This search looks for the biaxial strain in the (001) plane that gives SiGeO4 (C2) a band gap of 3.99 eV, within 0.01 eV. Each run is a calculation with PBEsol in VASP. The calculations could be run only at -0.75, 0, +0.75 and +1.5 %.

We start at 0 %. The result is 3.95 eV. The value is too low. One run cannot tell us the direction, so we try +1.5 % next. The result is 3.82 eV. A linear estimate from the last two runs puts the target near -0.46 %. We run at -0.75 %, the nearest setting. The result is 3.99 eV. It lies within the tolerance of the target. No further run is needed.